Calculations with PBEsol in CP2K 2026.2 are used to find the biaxial strain in the (001) plane at which Ti3CoPd2Ge3 (Amm2) attains a mean nearest-neighbour distance of 2.4801 Å, to within 0.0005 Å. Runs can be carried out at -0.5, 0, +0.5 and +1 %, and at no other setting.

Starting at -0.5 %, the calculation returns 2.4763 Å. The value obtained so far is too low. Since stretching a crystal usually moves its atoms apart, the next run uses 0 %, which gives 2.4798 Å. This is within the tolerance, and the search ends after two runs.